Selecting from crystals that contain gallium by band gap

Among 13 crystals that contain gallium, we seek one with a band gap of 2.216 eV ± 0.100 eV, computing candidates in turn with rSCAN using VASP. Structures were relaxed beforehand with PBEsol.

The mean atomic mass, already known, is listed for each candidate:

```
candidate       structure  mean atomic mass (u)
GaTlTeSe             Fmmm                120.17
GaN           zinc blende                 41.87
Ga5InAs4N2             Pm                 65.93
AlGa2P3              P3m1                 43.23
GaAlN2             P4/mmm                 31.18
LuGaO3           P6_3/mmc                 58.54
Ga3In2P5              R3m                 59.37
LaGaInNi             Cmmm                 95.54
Al2GaIn9N12          P31m                 55.21
Al3Ga3InAs7            Cm                 66.38
NbGaF8               Cmmm                 31.46
AlGa3In2As5P           Cm                 72.61
Hf4AlGa3             Pmmm                118.76
```

The choice is guided by earlier results for crystals that contain gallium: those with a higher mean atomic mass mostly have a smaller band gap.

GaTlTeSe is tried first, with a band gap of 0.600 eV. The value is too low. AlGa3In2As5P, with a lower mean atomic mass (72.61 u), gives 0.829 eV. The result falls short of the target. Next is GaN, with a lower mean atomic mass of 41.87 u, which yields 2.188 eV. GaN satisfies the target of 2.216 eV, giving 2.188 eV.